This study addressed the biaxial strain in the (001) plane required for a minimum direct gap of 2.48 eV in BiO2 (C2/c), within 0.02 eV. The minimum direct gap was calculated with evGW0@r2SCAN using VASP. Prior to these calculations, the structures were relaxed with r2SCAN. Only the settings 0, +1, +2 and +3 % were available for the calculations.

The starting point was 0 %, with a result of 2.59 eV. An extreme setting was used first, and its result was too high. This left settings on one side only. Of these, +1 % was calculated next, with a result of 2.47 eV. This met the target of 2.48 eV within the tolerance, completing the search after two runs. Interpolating between the runs gave about +0.92 % as the setting for exactly 2.48 eV.